## Identifying, among crystals that contain tantalum, a crystal of given formation energy

Which of 12 crystals that contain tantalum has a formation energy of -0.525 eV/atom, within 0.070 eV/atom, is determined by calculating the formation energy of one candidate at a time with TPSS in VASP.

The candidates and their known mean atomic mass are listed below.

```
candidate,mean atomic mass (u)
TaN (wurtzite),97.48
TaWCN (P-6m2),97.70
TaNb2Mo3 (P4/mmm),109.10
TaN (zinc blende),97.48
TaMoN2 (Pmm2),76.23
TaMoN (P4/nmm),96.97
ScTaSn2O6 (Fm-3m),55.93
ScTaGe2O6 (Fm-3m),46.72
TaRu3Si2 (P4/mmm),90.05
TaN (P-62m),97.48
Ta2O5 (I4/mmm),63.13
Ti3TaSi4 (Pmmm),54.61
```

Earlier results show that for crystals that contain tantalum the formation energy is mostly higher when the mean atomic mass is higher. The choice of candidates follows this trend.

For the first candidate, TaMoN, the formation energy comes out as -0.805 eV/atom. Since the value falls short of the target, the search moves to a higher mean atomic mass and takes TaNb2Mo3 (109.10 u). Its result is -0.152 eV/atom. A straight line through the last two results places the target at a mean atomic mass of about 102.17 u. Of the remaining candidates, TaWCN comes closest, at 97.70 u, and gives -0.556 eV/atom. This meets the target within the tolerance, and the crystal sought is thus identified.